Our question concerns Cd3Pb3B2C2 (P-6m2): for which pressure is its lattice parameter a equal to 3.79 Å, within a tolerance of 0.01 Å? We answer it by calculation, using VASP with PBE. The available settings are limited to 0, 4, 8, 12 and 16 GPa, and the answer must be sought among these.

A first calculation is made at 12 GPa. The result is 3.82 Å. Our result is too high, and we use what is known to decide the next step. As pressure usually shortens the lattice parameters, the appropriate setting is 16 GPa. With it we obtain 3.79 Å. The value agrees with the target of 3.79 Å within the tolerance, which concludes the search after two runs.